# Screening crystals of space group Imm2 for a crystal with a given minimum direct gap

Target: a minimum direct gap of 1.46 eV, with a tolerance of 0.07 eV. Candidates: 11 crystals of space group Imm2. Each is calculated in turn with GLLB-SC in GPAW. These calculations start from structures that had already been relaxed with PBEsol.

Below, each candidate appears with its mean atomic mass, which is already known.

<table>
<tr><th>candidate</th><th>mean atomic mass (u)</th></tr>
<tr><td>SiGe</td><td>50.4</td></tr>
<tr><td>Al2BAs3</td><td>48.3</td></tr>
<tr><td>Ga3AsP2</td><td>57.7</td></tr>
<tr><td>YScInN3</td><td>48.5</td></tr>
<tr><td>Ga5As3P2</td><td>63.5</td></tr>
<tr><td>YScGaN3</td><td>40.9</td></tr>
<tr><td>Ga3SbAsP</td><td>72.8</td></tr>
<tr><td>GaIn2P3</td><td>65.4</td></tr>
<tr><td>Al2GaP3</td><td>36.1</td></tr>
<tr><td>YScAlN3</td><td>33.8</td></tr>
<tr><td>Al2InAs3</td><td>65.6</td></tr>
</table>

Earlier results for crystals of space group Imm2 show that those with a higher mean atomic mass mostly have a smaller minimum direct gap. We use this to guide the choice.

Candidate one: YScAlN3. Result: 2.56 eV. That result is too high, so a crystal with a higher mean atomic mass comes next: SiGe, whose mean atomic mass is 50.4 u. It gives 1.48 eV. The result is close enough to 1.46 eV, so we have found the crystal we were after.